Using PET-OMat-S in UPET, we look for the biaxial strain in the (001) plane at which HfTiCN (P4/mmm) has a mean nearest-neighbour distance of 2.2047 Å, give or take 0.0020 Å. We can only run the calculation at -1, 0, +1 and +2 %.

We start at 0 %, which gives 2.2001 Å. Too low so far. Since one run gives no direction, we add a run at +2 % and get 2.1833 Å. From a straight line through the two latest points, the target should lie near −0.5 %. At −1 %, the nearest available setting, we get 2.2091 Å. This one does not resolve. The target, 2.2047 Å, falls between the results for the neighbouring settings −1 % and 0 %, and both are outside the tolerance. −1 % is the closer of the two, giving 2.2091 Å. A straight-line estimate places the target at about −0.5 %.